A crystal of required band gap, sought among crystals that contain magnesium

Candidates are drawn from 12 crystals that contain magnesium, and for each in turn the band gap is calculated with r2SCAN+rVV10 in VASP. The aim is a value of 1.6 eV, within 0.1 eV.

The following table gives, for each candidate, the mean nearest-neighbour distance as found in earlier calculations.

```
candidate   structure  mean nearest-neighbour distance (Å)
MgTiO3           P4mm                               1.8797
MgCd2O3         P-3m1                               2.2422
MgSiN2            R3m                               1.7776
MgTi3      Cu3Au type                               2.9292
BaMgAl3         I-4m2                               2.8986
MgGeN2           P3m1                               1.8795
MgCdTe2         P-4m2                               2.7950
MgSnS2         P4/nmm                               2.5812
MgSe        rock salt                               2.7245
Mg3ZnO4          Cmmm                               2.0909
MgPb2S3          Immm                               2.7398
MgHfN2           R-3m                               2.2105
```

For crystals that contain magnesium, earlier calculations indicate that the band gap is mostly smaller where the mean nearest-neighbour distance is larger. The selection of candidates follows this trend. For MgTi3, the first candidate, the band gap comes out at 0.0 eV. With the result below the target, MgCd2O3 follows, having a mean nearest-neighbour distance of 2.2422 Å, which is smaller. Its result is 1.2 eV. From the last two results, a linear estimate suggests a mean nearest-neighbour distance of about 2.0132 Å. The remaining candidate nearest to this is Mg3ZnO4 (2.0909 Å), giving 4.2 eV. A linear estimate from the last two results places the target near a mean nearest-neighbour distance of 2.2220 Å. The closest remaining candidate is MgHfN2, at 2.2105 Å, which yields 1.6 eV. This crystal meets the target within the tolerance and is the one sought, found after four runs.